The density of GeS2 (I-42d) should reach 2.956 g/cm³ within 0.005 g/cm³. The biaxial strain in the (110) plane is varied to find the point. Method: MACE-MPA-0, program: MACE. Calculations can be done for -1.2, 0, +1.2 and +2.4 % and for no other settings.

The first run is at 0 %. It gives 2.987 g/cm³.

The value so far is too high. It is known that stretching a crystal usually lowers its density. So the next setting is +2.4 %. It gives 2.917 g/cm³.

By a straight line through the last two results, the target lies near +1.1 %. +1.2 % is the closest setting available. It yields 2.953 g/cm³.

This is within the tolerance. The search ends here.